## Which pressure gives TaVO5 (Pm) the wanted lattice parameter a

For TaVO5 (Pm), the pressure that gives a lattice parameter a of 3.775 Å, within 0.004 Å, is sought here with PBE in Quantum ESPRESSO. The accessible settings are limited to 0, 1.5, 3, 4.5 and 6 GPa, and no intermediate values can be run.

A first run at 0 GPa yields 3.839 Å. At this stage the value is too high. Given that pressure usually shortens the lattice parameters, 1.5 GPa is the setting to try next, and it gives 3.818 Å. Drawing a straight line through the last two results points to about 4.6 GPa. At 4.5 GPa, the nearest setting available, the result is 3.775 Å. Here the result falls within the tolerance, which concludes the search.